The strain along [110] under uniaxial stress is sought at which Cr3Ge (Pm-3n) has a density of 8.287 g/cm³, within 0.006 g/cm³, using calculations with PBEsol in the unnamed code. No settings other than -3, -2, -1 and 0 % were accessible to the calculations.

At 0 %, the first run yields 8.177 g/cm³. The result is too low, and because stretching a crystal usually lowers its density, the search moves to -1 %, where the value is 8.214 g/cm³. A straight line through the last two runs reaches the target at about -3.0 %. The nearest available setting, -3 %, gives 8.290 g/cm³. This is close enough to the target, and three runs suffice.